Which of 15 crystals of space group I4/mmm has a minimum direct gap of 1.985 eV, within 0.090 eV? We calculate the minimum direct gap for one candidate at a time with LDA in Quantum ESPRESSO. Before these calculations, each structure was relaxed with PBEsol. The table gives the known mean atomic mass of each candidate.

```
candidate,mean atomic mass (u)
KAgO,54.3
YSc2InN4,43.7
Pb5Te4S,157.8
K2SrNb2O7,38.6
K2Na2I2O,56.3
CaO2,24.0
BaO2,56.4
SrLi2Ta2O7,47.9
Sr4Sb2O,87.1
Y2In3N5,59.2
Rb2CaH4,30.7
Ba4ZrHfTi2O12,55.3
Li3SbO4,25.8
Ba2ZrS4,70.6
Mg2CdO3,34.8
```

Earlier results for crystals of space group I4/mmm link the two properties: a higher mean atomic mass usually means a smaller minimum direct gap. We use this to choose. The first calculation, for KAgO, gives a minimum direct gap of 1.652 eV. The value is too low. Next comes YSc2InN4, whose mean atomic mass is lower, at 43.7 u. It gives 0.589 eV. The result for YSc2InN4 went the wrong way. The mean atomic mass does not fully control the result. The search continues. Since the value is too low, the next candidate has a lower mean atomic mass. That is CaO2, with 24.0 u. Its result is 2.928 eV. Assuming a straight line through the last two results, the target lies at a mean atomic mass of about 31.9 u. We pick Rb2CaH4, whose mean atomic mass of 30.7 u is closest, and get 2.947 eV. The result for Rb2CaH4 moved away from the target, against the rule of thumb. So mean atomic mass is not all that counts. The search goes on. Since the value is too high, the next candidate has a higher mean atomic mass. That is K2SrNb2O7, with 38.6 u. Its result is 1.919 eV. That matches the target of 1.985 eV. The search ends here.